Finding the pressure that gives MnGa (P4/mmm) the wanted Fermi velocity

We want to find the pressure at which MnGa (P4/mmm) has a Fermi velocity of 6.253 ×10⁵ m/s, give or take 0.040 ×10⁵ m/s. To find it, we run r2SCAN in VASP. Runs exist for 0, 3, 6 and 9 GPa. Those are the only settings we can pick from.

The first run, at 0 GPa, gives 5.513 ×10⁵ m/s.

So the opening run was at the edge of the range, and it gave too low a value. There is no room to go further out, which means every remaining candidate is on one side. We take 3 GPa next and get 5.921 ×10⁵ m/s.

A straight line through the last two results hits the target at roughly 5.4 GPa. The nearest setting to that is 6 GPa, which gives 6.174 ×10⁵ m/s.

That went the right way without reaching the target. Going further, to 9 GPa, gives 6.350 ×10⁵ m/s.

Here we run out of settings. The target, 6.253 ×10⁵ m/s, falls between the results for 6 GPa and 9 GPa, which sit next to each other in the list, yet both miss the tolerance. The nearest is 6 GPa with 6.174 ×10⁵ m/s, and a linear estimate between them puts the target at roughly 7.3 GPa.